The aim is a minimum direct gap of 0.437 eV for SnSeS (P6_3mc), within 0.020 eV. The biaxial strain in the (0001) plane required is searched for with rev-vdW-DF2 in Quantum ESPRESSO 7.5. No settings other than 0, +1, +2 and +3 % were considered in the runs.

A first run at +1 % gives 0.830 eV.

The value exceeds the target, but the direction of change cannot be told from a single run. A further run at +2 % gives 0.660 eV.

The target is estimated at about +3.3 % by a straight line through the last two points. A run at +3 %, the nearest available setting, gives 0.436 eV.

This is within the tolerance, and the search is ended.

For reference, the runs are collected below in chronological order.

| strain (%) | minimum direct gap (eV) |
|---|---|
| 1 | 0.830 |
| 2 | 0.660 |
| 3 | 0.436 |